The task is to find, among 11 crystals that contain strontium, a crystal with a band gap of 3.350 eV to within 0.100 eV. Each candidate is calculated in turn with PBE+D3(BJ) in GPAW. The candidates and their volumes per atom, known from earlier calculations, are listed below.

| candidate | structure | volume per atom (Å³) |
|---|---|---|
| SrSbSe3 | R-3 | 31.46 |
| SrGeAs2 | P3m1 | 31.18 |
| SrHfTe6 | Amm2 | 28.96 |
| Sr2CuBr2O2 | I4/mmm | 19.47 |
| BaSrH3NO6 | P-6 | 12.34 |
| Na4SrS2F2 | P4/mmm | 25.22 |
| SrLi4S2Br2 | P4/mmm | 22.67 |
| SrZrC2I2 | Cm | 24.18 |
| Na4SrTe2F2 | P4/mmm | 29.47 |
| Na4SrSe2F2 | P4/mmm | 26.74 |
| SrO | rock salt | 17.16 |

Since earlier results for crystals that contain strontium show a larger volume per atom mostly accompanying a smaller band gap, the search among them relied on this tendency.

We begin with Na4SrS2F2, which gives 1.779 eV. With the result too low, the search moves to SrO, whose volume per atom of 17.16 Å³ is smaller, and obtains 3.366 eV. Its value matches the target of 3.350 eV within the tolerance, so this crystal is the one the search was looking for.